# Finding the biaxial strain in the (001) plane that gives AlBN2 (P-4m2) a chosen minimum direct gap

The task: find the biaxial strain in the (001) plane at which AlBN2 (P-4m2) has a minimum direct gap of 4.572 eV, within 0.020 eV. We calculate with HSE06@PBE in GPAW 26.7.0. The calculations start from crystal structures that LDA has already relaxed. The answer has to come from a fixed set of settings, because runs are possible only at -3.6, -2.4, -1.2 and 0 %.

A first calculation at 0 % gives 4.463 eV.

Our first choice is the setting at one end of the range, and the result is too low. Only one side is left to search. We continue with −1.2 %, which gives 4.576 eV.

That value lies close enough to the target, 4.572 eV, and we stop after two runs.

For exactly 4.572 eV, interpolation between the runs suggests about −1.16 %.